The task is to find, among 10 crystals of three elements, one whose heat capacity at 300 K is 23.96 J/(K·mol of atoms) to within 0.40 J/(K·mol of atoms). Each candidate is calculated in turn with PBEsol in Quantum ESPRESSO. Earlier calculations provide the mean nearest-neighbour distance for all candidates, listed here.

| candidate | structure | mean nearest-neighbour distance (Å) |
|---|---|---|
| TiAl2B6 | R-3m | 1.9393 |
| AlInP2 | R3m | 2.4057 |
| SrHCl | P4/nmm | 2.6515 |
| Cd4TeSe3 | P-43m | 2.6674 |
| MgScB4 | Pmmm | 2.0098 |
| Si3GeO8 | Cmmm | 1.7814 |
| CsCaH3 | cubic perovskite | 2.4567 |
| RbK3F4 | Pm-3m | 2.6917 |
| ScVO4 | Cmcm | 1.7671 |
| HfInAg2 | Heusler | 2.8873 |

For crystals of three elements, earlier results give a useful rule: the mean nearest-neighbour distance and the heat capacity at 300 K mostly rise together, so a larger mean nearest-neighbour distance points to a higher heat capacity at 300 K. We let this guide the search. We begin with CsCaH3, which gives 16.84 J/(K·mol of atoms). We fell short, so next comes HfInAg2, whose mean nearest-neighbour distance of 2.8873 Å is larger. Its result is 25.23 J/(K·mol of atoms). From the last two results, a straight line suggests a mean nearest-neighbour distance of roughly 2.8221 Å. Among the candidates still open, RbK3F4 is closest with 2.6917 Å. It gives 24.96 J/(K·mol of atoms). Since we are above the target, we move to a smaller mean nearest-neighbour distance. The candidate is SrHCl (2.6515 Å), and it gives 18.86 J/(K·mol of atoms). Since we are below the target, we move to a larger mean nearest-neighbour distance. The candidate is Cd4TeSe3 (2.6674 Å), and it gives 24.19 J/(K·mol of atoms). That is within the tolerance, so this crystal is the one we wanted.